## Screening of crystals that contain silicon for a target mean nearest-neighbour distance

The 12 candidates are crystals that contain silicon, and the aim is a mean nearest-neighbour distance of 2.038 Å within 0.040 Å. Calculations use MACE-MPA-0+D3(BJ) in MACE, one candidate per run.

The candidates, with their known mean atomic mass:

| candidate | mean atomic mass (u) |
|---|---|
| ZrSiSe (P4/nmm) | 66 |
| SiGeO4 (P312) | 27 |
| SiSn3Se8 (P-3m1) | 85 |
| NaCa2LiSi2H2O8 (P1) | 19 |
| HfSi2GeO8 (C2) | 36 |
| SiGeO4 (Pmmm) | 27 |
| TiSi3O8 (P2/m) | 22 |
| Mg2SiSnO6 (R3) | 29 |
| TiSiO4 (P2) | 23 |
| HfIn2SiO7 (Cm) | 50 |
| Ba2SiGeN4 (I-4) | 54 |
| Si2CN4 (Aea2) | 18 |

The choice was guided by earlier results for crystals that contain silicon: where the mean atomic mass is higher, the mean nearest-neighbour distance is mostly larger as well.

A first calculation, for HfIn2SiO7, gives 1.839 Å.

To bring the result up, Ba2SiGeN4 is calculated next, with a higher mean atomic mass of 54 u. It gives 2.029 Å.

The target of 2.038 Å is met by this crystal. The search is complete after two runs.